Our question concerns Au2Bi (cubic Laves): which pressure yields a density of 15.39 g/cm³ within 0.01 g/cm³? We proceed by running PBE calculations in VASP 6.6.1. Since calculations could be done at 0, 0.5, 1 and 1.5 GPa only, the question must be answered among these values.

At 0.5 GPa, the starting point, the result is 15.25 g/cm³.

At present the result is too low. We know that pressure raises the density, and this points towards 1.5 GPa. That setting gives 15.39 g/cm³.

Since this is within the tolerance of the target value, the search is complete after two runs.